# Search over pressure for a chosen lattice parameter c of ScZnInO4 (R3m)

The target is a lattice parameter c of 26.537 Å for ScZnInO4 (R3m), with a tolerance of 0.030 Å. The setting varied is the pressure. Each run uses MACE-MPA-0 in MACE. Calculations are available only at 0, 2, 4 and 8 GPa.

The first run is at 8 GPa. It gives 26.208 Å. A result that is too low calls for a change of setting. The change is chosen because pressure usually shortens the lattice parameters. 2 GPa is taken next. It yields 26.708 Å. A straight line through the last two runs reaches the target at about 4.1 GPa. The nearest available setting is 4 GPa. It gives 26.538 Å. With 26.538 Å, the run at 4 GPa is within the tolerance. The search ends here.